Formation energy across crystals that contain vanadium and the search for a target value

The task is to pick out, from 13 crystals that contain vanadium, a crystal whose formation energy is −2.651 eV/atom within 0.090 eV/atom. Each candidate is calculated in turn with r2SCAN, using VASP 6.6.1.

From earlier calculations, the mean nearest-neighbour distance of each candidate is already known. Here they are:

| candidate | mean nearest-neighbour distance (Å) |
|---|---|
| ZrVC2 (R-3m) | 2.182 |
| Ti6VSiC4 (P-6m2) | 2.222 |
| ZrTiV2Si4 (Pm) | 2.467 |
| VBO3 (R-3c) | 1.510 |
| Zr2TiVSi4 (Pmm2) | 2.569 |
| VGaO2 (R-3m) | 2.009 |
| VInAgF6 (F-43m) | 2.045 |
| V5SiB2 (I4/mcm) | 2.177 |
| TiNbV2Si8 (Pmm2) | 2.475 |
| Nb2VB6 (R-3m) | 1.961 |
| NbVO4 (P-42_1m) | 1.962 |
| VRh (CsCl type) | 2.629 |
| TaNbVC3 (C2/m) | 2.141 |

Among crystals that contain vanadium, a larger mean nearest-neighbour distance has mostly gone with a higher formation energy in earlier results. That helped decide which candidate to try. Starting with VInAgF6, the result was −2.394 eV/atom. Since the result is above the target, I moved to a smaller mean nearest-neighbour distance and took Nb2VB6 (1.961 Å), which gave −0.731 eV/atom. The result for Nb2VB6 did not follow the rule of thumb and moved away from the target. The mean nearest-neighbour distance is clearly not the only thing that matters, so I kept going. Since the result is above the target, I moved to a smaller mean nearest-neighbour distance and took VBO3 (1.510 Å), which gave −2.671 eV/atom. That matches the target of −2.651 eV/atom within the tolerance, so this is the crystal I was looking for. It took three runs to find it.